For WN2 (Fd-3m), we search for the strain along [001] under uniaxial stress that gives a volume per atom of 25.610 Å³, within 0.007 Å³, using PBEsol as implemented in GPAW. We compute this quantity only at 0, +1.5, +3 and +4.5 %.

The search begins at 0 %, which yields 25.551 Å³. So far the value is too low. The known trend that stretching a crystal usually gives it more volume points toward +3 %, and the run there produces 25.655 Å³. A straight line through the last two runs reaches the target at about +1.7 %. The nearest available setting, +1.5 %, gives 25.607 Å³. The result meets the tolerance, and no further runs are needed.